I looked for the strain along [1-100] under uniaxial stress at which the band gap of Mg2GeSnO6 (R3) reaches 3.146 eV, within 0.006 eV, by calculating it with vdW-DF-C09 in SIESTA 5.4.2. Before these calculations, I relaxed all structures with PBEsol. Only -1.6, -0.8, 0, +0.8 and +1.6 % can be used as settings.

Starting at 0 %, I obtain 3.109 eV. The first result lies below the target. To find out which way to go, I made a second run at -0.8 % and obtained 3.130 eV. A straight line through the last two runs reaches the target at about -1.41 %. The nearest available setting is -1.6 %, which gives 3.145 eV. This is within the tolerance of the target, so I stopped the search here.